## The share of Ti replaced by Hf at which TiN (rock salt) attains a specified heat capacity at 300 K

At which share of Ti replaced by Hf does the heat capacity at 300 K of TiN (rock salt) reach 19.44 J/(K·mol of atoms), within 0.07 J/(K·mol of atoms)? This is determined here through PET-OMAD-S calculations in UPET. Only the settings 0, 25, 50, 75 and 100 % are accessible to the calculations.

The search begins at 75 %, which gives 19.66 J/(K·mol of atoms). Since the value is too high and the direction is not yet known, 50 % is tried next. The result is 19.29 J/(K·mol of atoms). Although the target of 19.44 J/(K·mol of atoms) lies between the results for the neighbouring settings 50 % and 75 %, neither is within the tolerance. The closest result belongs to 50 %, namely 19.29 J/(K·mol of atoms). By linear interpolation, the target would be reached at approximately 60 %.